# Search over biaxial strain in the (0001) plane for a chosen Fermi velocity of PtSe2 (CdI2 type)

Which biaxial strain in the (0001) plane gives PtSe2 (CdI2 type) a Fermi velocity of 3.65 ×10⁵ m/s, within 0.03 ×10⁵ m/s? Each run is an r2SCAN calculation in VASP. Structures were relaxed beforehand with r2SCAN+D3(BJ). Runs are limited to 0, +0.75, +1.5 and +2.25 %.

At 0 % the calculation gives 3.41 ×10⁵ m/s. With the first run at one end of the range and its value too low, there is only one direction left to search. +1.5 % comes next and yields 3.84 ×10⁵ m/s. Drawing a straight line through the last two results gives about +0.84 %. +0.75 % is the nearest setting and yields 3.64 ×10⁵ m/s. This meets the target within the tolerance, and no further runs are needed.